Calculations with r2SCAN, run in the unnamed plane-wave code, are used to find the biaxial strain in the (010) plane at which RhRu11 (Amm2) has a density of states near the Fermi level of 0.849 states/eV per atom to within 0.006 states/eV per atom. No settings other than -2.4, -1.2, 0, +1.2 and +2.4 % are available for calculation.

The first run, at 0 %, gives 0.805 states/eV per atom.

As the value is too low and the direction is not yet known, the next run is at +1.2 %. It yields 0.832 states/eV per atom.

Drawing a straight line through the last two results gives about +2.0 %, so the next run is at +2.4 %, the nearest setting. It gives 0.864 states/eV per atom.

Neither +1.2 % nor +2.4 %, adjacent among the available settings, lands within the tolerance of the target value, though 0.849 states/eV per atom lies between their results. Closest: +2.4 %, giving 0.864 states/eV per atom. Interpolating linearly gives roughly +1.8 %.